In this exercise, the surface energy of 15 films that contain cadmium is calculated one at a time with r2SCAN in the unnamed plane-wave code until one comes within 0.030 J/m² of 0.480 J/m². Known from earlier calculations, the mean nearest-neighbour distance of each candidate is given in the following table.

| candidate | crystal structure | film | mean nearest-neighbour distance (Å) |
|---|---|---|---|
| Zn2Cd3Se2S3(11-20) | R3m | 8.1 Å | 2.4069 |
| Cd3Hg2Se2S3(11-20) | R3m | 6.4 Å | 2.5224 |
| MgCdSeS(11-20) | P3m1 | 4.2 Å | 2.4303 |
| In4CdSb4S(11-20) | R3m | 9.1 Å | 2.7195 |
| MgCd2O3(11-20) | P3m1 | 5.2 Å | 2.0041 |
| Cd4PbS5(010) | C2/m | 7.8 Å | 2.5541 |
| CdF2(111) | fluorite | 15.8 Å | 2.3331 |
| CdPbAsP(010) | Cc | 12.9 Å | 2.5934 |
| CdSiBi2(110) | I-42d | 6.9 Å | 2.7113 |
| ZnCdSe2(11-20) | R3m | 8.3 Å | 2.4618 |
| Mg3Zn2CdO6(10-10) | P31m | 10.0 Å | 1.9435 |
| Cd5Se4S(100) | Imm2 | 8.7 Å | 2.5623 |
| CdSn4Se5(100) | I4/m | 4.7 Å | 2.6965 |
| CdGeAs2(110) | I-42d | 12.6 Å | 2.4709 |
| ZnCdO2(11-20) | P3m1 | 13.5 Å | 1.9923 |

For films that contain cadmium, the mean nearest-neighbour distance and the surface energy mostly move in opposite directions in earlier results, with a larger mean nearest-neighbour distance going with a lower surface energy. The choice below follows this.

The search begins with Cd3Hg2Se2S3(11-20), whose surface energy is 0.359 J/m². Too low. A smaller mean nearest-neighbour distance is needed, so Zn2Cd3Se2S3(11-20) (2.4069 Å) is next, giving 0.378 J/m². Since the result is too low, we pick a crystal with a smaller mean nearest-neighbour distance, namely CdF2(111) (2.3331 Å), and get 0.476 J/m². That is within the tolerance, so this crystal is the answer, found after three runs.